## Matching a required reflectance at 589 nm within crystals of four elements

Among 11 crystals of four elements, which one has a reflectance at 589 nm of 25 % to within 1 %? I find out by calculating candidates one by one with r2SCAN, in VASP 6.6.1.

Earlier calculations give the following values of band gap for the candidates.

```
candidate	structure	band gap (eV)
AlGaTeS2	Imm2	2.4
MgAg2SnSe4	I-4	0.7
Sr2SiGeO6	P4/mmm	1.9
Mg3BeGe4P8	C2	1.4
ZrGe2SnO6	P4/mmm	1.7
GaInCu2S4	I-42m	0.6
MgAg2GeSe4	I-4	1.0
Ti2SnPbO6	I4mm	1.4
Ba2Cu2AsP	P-6m2	0.0
TaNbAl2O8	P2	3.8
ScAl2Ag3O6	C2/m	2.0
```

Earlier results for crystals of four elements show that those with a larger band gap mostly have a lower reflectance at 589 nm, and I use this to guide the choice.

Sr2SiGeO6 comes first and gives 11 %.

That is too low, so I turn to a crystal with a smaller band gap: Ba2Cu2AsP, whose band gap is 0.0 eV. It gives 41 %.

The linear estimate through the last two points is a band gap of 1.0 eV. The nearest candidate still open is MgAg2GeSe4, with 1.0 eV. The result is 32 %.

A linear estimate from the last two results places the target near a band gap of 1.8 eV. The closest remaining candidate is ZrGe2SnO6 (1.7 eV). It gives 25 %.

This crystal meets the target of 25 %, so the search ends here.